The question: which of 13 crystals of the Cu3Au type has an elastic constant C12 of 127.2 GPa, within 6.0 GPa? The elastic constant C12 is calculated with LDA in GPAW, one candidate at a time.

For each candidate, earlier calculations provide the mean nearest-neighbour distance. These values are collected below.

| candidate | mean nearest-neighbour distance (Å) |
|---|---|
| CdAu3 | 2.895 |
| YPd3 | 2.839 |
| TaHg3 | 2.990 |
| Cd3Ni | 2.845 |
| Zn3Sn | 2.865 |
| Ni3Ru | 2.483 |
| TaRh3 | 2.704 |
| VRh3 | 2.640 |
| Pd3Sn | 2.785 |
| LiAu3 | 2.807 |
| Ti3Hg | 2.853 |
| BaIn3 | 3.423 |
| Ni3Sn | 2.569 |

Earlier results for crystals of the Cu3Au type show a trend. Those with a larger mean nearest-neighbour distance mostly have a lower elastic constant C12. We use this to guide the choice. We calculate Zn3Sn first. Its elastic constant C12 is 58.8 GPa. We are below the target. We pick a crystal with a smaller mean nearest-neighbour distance. That is VRh3, with 2.640 Å, and it gives 214.7 GPa. Linear estimate from the last two results: mean nearest-neighbour distance about 2.766 Å. Closest remaining candidate Pd3Sn (2.785 Å) gives 160.5 GPa. We are above the target. We pick a crystal with a larger mean nearest-neighbour distance. That is Ti3Hg, with 2.853 Å, and it gives 113.9 GPa. Drawing a straight line through the last two results gives about 2.834 Å for the mean nearest-neighbour distance. Of those left, YPd3 (2.839 Å) is nearest: 132.4 GPa. The target was 127.2 GPa. This crystal meets it, so the search stops here.